This section finds the strain along [001] under uniaxial stress at which the mean nearest-neighbour distance of BC2N (P222_1) comes to 1.531 Å, within 0.001 Å, using calculations with LDA in GPAW. Calculations are available only at -1, 0, +1 and +2 %.

Starting at 0 %, the result is 1.535 Å. So far the value is too high. It is known that stretching a crystal usually moves its atoms apart, and this points to -1 % as the next setting. The calculation there gives 1.531 Å. That is close enough to the target of 1.531 Å, and the search stops here.